**Which of the crystals of three elements has the wanted formation energy?**

Which of these 9 crystals of three elements has a formation energy of -1.311 eV/atom, within 0.070 eV/atom? To answer that, the candidates were calculated one at a time with PBEsol in Quantum ESPRESSO. Earlier calculations give the mean nearest-neighbour distance for every candidate, listed here:

| candidate | mean nearest-neighbour distance (Å) |
|---|---|
| Hf2TaN3 (P-6m2) | 2.2390 |
| Ta6AuPd (Pm-3) | 2.6402 |
| TaNbN2 (I4_1/amd) | 2.1770 |
| HfVO4 (I-4m2) | 1.9464 |
| Pt2RhIr (P3m1) | 2.6821 |
| Ti4CN3 (C2/m) | 2.1048 |
| CoCuMo2 (P4/mmm) | 2.5936 |
| V3Ga3N8 (P-6) | 1.7897 |
| Al2CoNi (Heusler) | 2.4638 |

Earlier results for crystals of three elements show that those with a larger mean nearest-neighbour distance mostly have a higher formation energy. That gives a sensible way to choose which candidate to try.

I started with HfVO4, which gives -2.933 eV/atom. That is too low, so the next candidate should have a larger mean nearest-neighbour distance: Al2CoNi, with a mean nearest-neighbour distance of 2.4638 Å. It gives -0.592 eV/atom. A straight line through the last two results puts the target at a mean nearest-neighbour distance of about 2.3049 Å. Of the crystals left, Hf2TaN3 comes nearest (2.2390 Å), and it gives -1.472 eV/atom. So the search ends here with no hit. It is worth seeing how that conclusion is reached. The results and the guiding rule together say the wanted crystal should have a mean nearest-neighbour distance between 2.2390 Å and 2.4638 Å, and when I checked the candidates we had not run yet, none of them fell between those values. The closest result was Hf2TaN3's, at -1.472 eV/atom.